Tuning the mean nearest-neighbour distance of Ba2CaAs2 (Cmc2_1) by biaxial strain in the (001) plane

Here we look for the biaxial strain in the (001) plane at which the mean nearest-neighbour distance of Ba2CaAs2 (Cmc2_1) equals 3.0576 Å, within 0.0010 Å, based on PBEsol calculations in the unnamed plane-wave code. Runs are available only at the following settings: 0, +1.2, +2.4 and +3.6 %.

Starting at +1.2 %, the calculation gives 3.0387 Å.

Going to +3.6 % is the natural next step, because the value is too low and stretching a crystal usually moves its atoms apart. The run at +3.6 % gives 3.0570 Å. That falls within the tolerance, which completes the search in two runs.